Which strain along [110] under uniaxial stress gives the wanted density for Sr2TiMnO6 (P4/mmm)

To find the strain along [110] under uniaxial stress that gives Sr2TiMnO6 (P4/mmm) a density of 5.230 g/cm³ (within 0.006 g/cm³), I ran UPET 0.3.1 with PET-OMat-S at several settings. We can only run it at -1.2, 0, +1.2 and +2.4 %.

The first run, at 0 %, gave 5.196 g/cm³. The value so far is too low. We know that stretching a crystal usually lowers its density. So I tried -1.2 % next. It gives 5.233 g/cm³. This lies within the tolerance of the target. The search took two runs.